Which of 12 crystals of space group R3m has a maximum zone-centre phonon frequency without LO shift of 663.1 cm⁻¹, within 10.0 cm⁻¹? The maximum zone-centre phonon frequency without LO shift is calculated with MACE-MPA-0 in MACE, one candidate at a time.

Table of bulk moduli for the candidates, taken from earlier calculations:

| candidate | bulk modulus (GPa) |
|---|---|
| TaNb3C3 | 281.0 |
| TiSiC2 | 158.4 |
| Ti5AlRuC3 | 173.1 |
| Al7Sb3P4 | 73.4 |
| Cd2Pb3SeS4 | 53.3 |
| Al5P4N | 101.3 |
| Mg4Zn3O7 | 160.6 |
| Si4Ge7Sn3 | 63.5 |
| NbCrSiC | 165.1 |
| TaSi7C8 | 206.1 |
| Zn4CdTeS4 | 54.0 |
| Hf4TeS7 | 38.3 |

Earlier results for crystals of space group R3m show that those with a higher bulk modulus mostly have a higher maximum zone-centre phonon frequency without LO shift. Used this to choose the next candidate. For Hf4TeS7, taken first, the calculated maximum zone-centre phonon frequency without LO shift is 317.8 cm⁻¹. Result below target. Next candidate NbCrSiC, whose bulk modulus of 165.1 GPa is higher. It gives 441.5 cm⁻¹. The value is too low, so the next pick has a higher bulk modulus. TaSi7C8, with 206.1 GPa, gives 860.5 cm⁻¹. A straight line through the last two results puts the target at a bulk modulus of about 186.8 GPa. Nearest of those left is Ti5AlRuC3, at 173.1 GPa, and it gives 659.0 cm⁻¹. Match found: this is the crystal that was looked for. Search closed.